For Al2In3P5 (R3m), we searched for the strain along [0001] under uniaxial stress at which the mean nearest-neighbour distance equals 2.480 Å to within 0.001 Å, using MACE-MPA-0 as implemented in MACE. The setting can take only the values 0, +0.8, +1.6 and +2.4 %, and no other values were available for the calculations.

The search begins at 0 %, with a result of 2.471 Å. Our value is too low. We know that stretching a crystal usually moves its atoms apart, so the next setting to try is +0.8 %, and it yields 2.475 Å. The linear estimate based on the last two runs is about +1.80 %. At +1.6 %, the nearest setting available, the result is 2.479 Å. The result falls within the tolerance, which completes the search after three runs.